### Search over the biaxial strain in the (0001) plane for a specified in-plane stress in AgInTe2 (P3m1)

At what biaxial strain in the (0001) plane does the in-plane stress of AgInTe2 (P3m1) reach 0.859 GPa, to within 0.100 GPa? This is answered with a series of PBEsol calculations in VASP 6.6.1. Calculations can be carried out only at -1.6, -0.8, +0.8 and +1.6 %, so any answer is restricted to these settings.

Starting at -0.8 % gives a value of -0.629 GPa. At this point the result is too low. It is known that more stretching needs more tensile stress, so the search moves to +1.6 %, obtaining 1.234 GPa. Drawing a straight line through the two most recent points suggests about +1.12 %. The closest setting that can be used is +0.8 %, yielding 0.627 GPa. The workflow reports no suitable setting. The target, 0.859 GPa, falls between the results of the adjacent settings +0.8 % and +1.6 %, and neither is within the tolerance. +0.8 % is the closer, giving 0.627 GPa. A linear estimate puts the crossing at about +1.11 %.